Here I determine the biaxial strain in the (0001) plane at which GeSb2S4 (R-3m) reaches a volume per atom of 22.461 Å³, within 0.030 Å³, by calculation with r2SCAN+rVV10 in the unnamed code. Only the following settings can be computed: -1, -0.5, 0, +0.5 and +1 %.

The first run, at 0 %, gives 22.612 Å³. So far the value is too high. From physics, stretching a crystal usually gives it more volume. I therefore continue with -1 %, and the result is 22.346 Å³. A straight line through the last two runs reaches the target at about -0.57 %. The nearest available setting is -0.5 %, which gives 22.481 Å³. The result lies within the tolerance, and I end the search.